**Finding the biaxial strain in the (001) plane that gives Si2GeN4 (Pm) a target effective hole mass**

Which biaxial strain in the (001) plane brings the effective hole mass of Si2GeN4 (Pm) to 1.140 mₑ, within 0.005 mₑ? PBE calculations in VASP give the answer. Runs are possible only at -0.8, 0, +0.8 and +1.6 %.

First run at 0 %: 1.178 mₑ. This is above the target. With a single run the direction is unclear, so -0.8 % is tried next: 1.245 mₑ. The linear estimate from the last two runs is about +0.45 %, so the next run is at +0.8 %, the nearest setting: 1.150 mₑ.

Moving further in the same direction, to +1.6 %, gives 1.138 mₑ. With 1.138 mₑ at +1.6 %, the target is reached after four runs. An interpolation between runs gives about +1.467 % for exactly 1.140 mₑ.